Setting the mean nearest-neighbour distance of TiB2 (P6/mmm) through the share of Ti replaced by Zr

Which share of Ti replaced by Zr brings the mean nearest-neighbour distance of TiB2 (P6/mmm) to 1.9513 Å within 0.0050 Å? PBEsol runs in Quantum ESPRESSO 7.5 decide it. Settings other than 0, 33.3, 66.7 and 100 % cannot be run.

Run 1, at 66.7 %, gives 2.0074 Å.

The result is too high. To find the direction, a run at 33.3 % follows: 1.9782 Å.

The last two points, joined by a straight line, give about 3 %. Closest available is 0 %, giving 1.9484 Å.

The target of 1.9513 Å is met within tolerance, so the search stops here.